## Locating the strain along [010] under uniaxial stress at which TaNO (C2/m) reaches a set volume per atom

Find the strain along [010] under uniaxial stress for which the volume per atom of TaNO (C2/m) is 13.31 Å³, to within 0.01 Å³. The volume per atom comes from PET-OMAD-S+D3(BJ) calculations in UPET. The available settings are 0, +0.75, +1.5 and +2.25 %. There are no runs at any other setting.

First run, at 0 %: 13.23 Å³.

Current value: too low. The physics says that stretching a crystal usually gives it more volume, so the next setting is +1.5 %, and it yields 13.31 Å³. This lies within the tolerance of the target, and the search is done.